9 crystals of space group P-6m2 that contain lead are candidates. Goal: elastic constant C11 159.2 GPa within 3.0 GPa. The elastic constant C11 of each is computed in turn with SevenNet-0 in SevenNet.

For each candidate, the volume per atom is already available from earlier calculations. Values are listed below.

| candidate | volume per atom (Å³) |
|---|---|
| Sc4CdPb | 23.626 |
| CaNi4Si2Pb | 16.380 |
| MgPbSeS | 23.920 |
| Zr4AlPb | 22.166 |
| LiSc4Pb | 23.491 |
| Sc4ZnPb | 22.611 |
| Rh6GePb | 15.397 |
| Sc4AgPb | 22.993 |
| Sc4HgPb | 23.482 |

The choice relies on earlier results for crystals of space group P-6m2 that contain lead: where the volume per atom is larger, the elastic constant C11 is mostly lower. Starting with LiSc4Pb, the calculation gives 72.6 GPa. The value is too low. CaNi4Si2Pb, with a smaller volume per atom of 16.380 Å³, comes next and gives 159.7 GPa. This crystal is the one sought. Search complete.